We want the strain along [001] under uniaxial stress at which BaTiO3 (P4mm) has a maximum zone-centre phonon frequency without LO shift of 529.38 cm⁻¹, give or take 3.00 cm⁻¹, and find it with SevenNet-0+D3(BJ) in SevenNet. Any answer must be taken from the settings that can actually be run, which are -1.2, 0, +1.2 and +2.4 %.

The first run, at 0 %, gives 548.27 cm⁻¹. Too high, then, and with one run there is no telling which direction helps. A run at −1.2 % follows and yields 529.45 cm⁻¹. That is close enough to the target of 529.38 cm⁻¹, and the search stops after two runs.